At what strain along [001] under uniaxial stress does the volume per atom of Ga2O3 (C2/m) come to 10.54 Å³, within a tolerance of 0.01 Å³? Calculations with r2SCAN in VASP are used to find out. For this question the available runs cover -1.5, -0.75, 0, +0.75 and +1.5 % only.

Starting at 0 %, the calculation gives 10.59 Å³. The value so far is too high, and since stretching a crystal usually gives it more volume, the next setting to try is −0.75 %, which gives 10.56 Å³. By a linear estimate from the last two runs, the target should lie near −1.25 %. Using the closest available setting, −1.5 %, gives 10.54 Å³. This result lies within the tolerance, and the search ends.